Tuning the in-plane stress of Al4Sb3As (I-42m) by biaxial strain in the (001) plane

For Al4Sb3As (I-42m), the biaxial strain in the (001) plane that gives an in-plane stress of -0.92 GPa, within 0.20 GPa, is sought with PET-OMAD-S calculations in UPET. Only the settings -2.4, -1.2, +1.2 and +2.4 % are available for runs.

The search starts at +1.2 % and gets 0.96 GPa. It is known that more stretching needs more tensile stress. With the current value too high, the next setting is -2.4 %, giving -2.03 GPa. A linear estimate from the last two runs puts the target near -1.1 %. The closest setting, -1.2 %, yields -1.01 GPa. This is within tolerance of the target, -0.92 GPa, and the search ends after three runs.